Among 9 crystals of space group P2/m, one with a formation energy of -0.93 eV/atom, within 0.06 eV/atom, is to be found. Candidates are calculated one at a time with PBEsol in VASP.

Values of mean nearest-neighbour distance from earlier calculations are given for each candidate in the table below.

| candidate | mean nearest-neighbour distance (Å) |
|---|---|
| ZrCrAgS4 | 2.457 |
| CoAgAu2Sn4 | 2.651 |
| CdAuPdPt | 2.819 |
| NiAu3Sn4 | 2.670 |
| HfSiSn2O8 | 1.947 |
| Cd3SeS2 | 2.716 |
| SrFeAgO3 | 1.982 |
| NiCu | 2.461 |
| HfTiTaNbN4 | 2.174 |

Among crystals of space group P2/m, a larger mean nearest-neighbour distance has mostly gone with a higher formation energy in earlier results. The choice is guided by this.

The first candidate is Cd3SeS2, with a formation energy of -0.50 eV/atom. Too high. Next comes ZrCrAgS4, whose mean nearest-neighbour distance is smaller (2.457 Å). Result: -0.93 eV/atom. This crystal is the one sought, and the search ends.